Which of these 9 crystals that contain phosphorus has a minimum direct gap of 1.28 eV, within 0.05 eV? We find out by calculating one candidate after another with HSE06 in VASP 6.6.1. All structures were first relaxed with r2SCAN. The calculations here then started from them. For each candidate we already have the mean atomic mass:

| candidate | mean atomic mass (u) |
|---|---|
| Al6Sb2AsP3 (P3m1) | 48 |
| B4Sb3P (P-43m) | 55 |
| Al2In2SbP3 (Amm2) | 62 |
| MgGeP2 (Pna2_1) | 40 |
| IrP2 (P2_1/c) | 85 |
| Nb2VPO10 (Pm) | 31 |
| CuP2 (P2_1/c) | 42 |
| B5As4P (R3m) | 38 |
| In8As5P3 (Amm2) | 87 |

Earlier results for crystals that contain phosphorus show that those with a higher mean atomic mass mostly have a smaller minimum direct gap. That guides the choice here.

1. The first run, for B5As4P, gives 3.42 eV.
2. The result is above the target, so we move to a higher mean atomic mass. In8As5P3 has 87 u and gives 0.72 eV.
3. Below target. Next is Al2In2SbP3, with a lower mean atomic mass of 62 u. Result: 1.28 eV.

That settles it. This crystal is the one looked for.